Among 11 crystals of space group Cm that contain oxygen, I looked for one with a density of 9.3 g/cm³, within 0.1 g/cm³. I calculated the density with rev-vdW-DF2 in VASP, one candidate at a time.

Each candidate is listed below with its mean atomic mass, known in advance.

| candidate | mean atomic mass (u) |
|---|---|
| NaLi7O4 | 11.30 |
| MgCuO2 | 29.96 |
| BaSn3O4 | 69.68 |
| SrSn3O4 | 63.47 |
| CaSn3O4 | 57.53 |
| CdSn3O4 | 66.57 |
| CuGeSn2O4 | 54.70 |
| Ge3Pb5O8 | 86.37 |
| W4Se5O3 | 98.18 |
| Zn7GeO8 | 41.14 |
| MgSn3O4 | 55.55 |

I chose candidates using a trend from earlier results for crystals of space group Cm that contain oxygen. Within this group, a higher mean atomic mass is mostly accompanied by a higher density.

For the first candidate, SrSn3O4, I obtained 5.9 g/cm³.

To bring the value up, I turned to a crystal with a higher mean atomic mass. That was W4Se5O3, at 98.18 u, which gave 9.3 g/cm³.

The value is close enough to 9.3 g/cm³, so this crystal is the one I wanted, found after two runs.